**Density of Ta7Fe6 (R-3m) as a function of biaxial strain in the (0001) plane**

The question addressed here is at which biaxial strain in the (0001) plane the density of Ta7Fe6 (R-3m) comes to 14.01 g/cm³, allowing a deviation of 0.02 g/cm³. Calculations with EAM, run in LAMMPS 22 Jul 2025, are used to answer it. Runs can be carried out at -0.8, 0, +0.8 and +1.6 % and at no other settings.

The first run, at 0 %, gives 14.16 g/cm³.

The value so far was too high, and since stretching a crystal usually lowers its density, the search moved to +1.6 %, which gave 13.87 g/cm³.

Drawing a straight line through the two most recent results puts the target at about +0.83 %. The closest setting that can be used is +0.8 %, which gives 14.01 g/cm³.

That result lies close enough to the target of 14.01 g/cm³, and no further runs were needed.